Searching among crystals of space group Pm-3m for a target longitudinal speed of sound

Among 8 crystals of space group Pm-3m, we look for one with a longitudinal speed of sound of 7.769 km/s, within 0.200 km/s. Each candidate is calculated in turn, using PBEsol in the unnamed plane-wave code. From earlier calculations, the candidates have these values of volume per atom:

\begin{tabular}{lr}
\hline
candidate & volume per atom (Å³) \\
\hline
Sr3PbO4 & 16.91 \\
Y3InO & 21.03 \\
Y3GaO & 20.01 \\
CdPb3Te4 & 31.85 \\
CdPb3S4 & 24.27 \\
Mn4N & 10.01 \\
Ti3AlC & 14.20 \\
Y3AlO & 20.42 \\
\hline
\end{tabular}

Earlier results for crystals of space group Pm-3m show that those with a larger volume per atom mostly have a lower longitudinal speed of sound. This guides the choice of the next candidate. The search begins with Y3GaO, which gives 5.311 km/s. The result lies below the target. We therefore move to Mn4N, with a smaller volume per atom of 10.01 Å³, and obtain 7.667 km/s. This result is within the tolerance of the target value, so the search stops, having needed two runs.